**Matching a target density of states near the Fermi level within films that contain cobalt**

This section searches 12 films that contain cobalt for a density of states near the Fermi level of 1.366 states/eV per atom, with a tolerance of 0.030 states/eV per atom. The density of states near the Fermi level is calculated for each candidate in turn, with PBE in GPAW. For each candidate, the mean nearest-neighbour distance is already known from earlier calculations:

```
candidate        crystal structure                     film  mean nearest-neighbour distance (Å)
CoCu(11-20)                WC type                    6.2 Å                                 2.40
CoSn(10-10)                 P6/mmm                    6.1 Å                                 2.54
Ga3Co(100)                P4_2/mnm                    6.3 Å                                 2.40
VCoSi(100)                    Pnma                   11.9 Å                                 2.34
Al2CoNi(110)                  Pmm2                    6.5 Å                                 2.43
CaCo2P2(100)                I4/mmm                    7.7 Å                                 2.29
Co2CuAuSi4(010)                  –  12 Å, Au at the surface                                 2.33
Fe2CoAg(110)                  Pmmm                    4.3 Å                                 2.42
CoRh(11-20)                WC type                    8.0 Å                                 2.49
CoN(110)               zinc blende                    6.0 Å                                 1.79
CoCuSi2(010)                Pmc2_1                   17.3 Å                                 2.31
CaCo2As2(101)               I4/mmm                   11.2 Å                                 2.42
```

The choice is guided by a trend seen in earlier results for films that contain cobalt: those with a larger mean nearest-neighbour distance mostly show a higher density of states near the Fermi level.

For the first candidate, Fe2CoAg(110), the result is 1.075 states/eV per atom. That is too low, so a crystal with a larger mean nearest-neighbour distance comes next: CoRh(11-20), whose mean nearest-neighbour distance is 2.49 Å. It gives 1.382 states/eV per atom. With this result the target is met, and the search among the crystals is complete.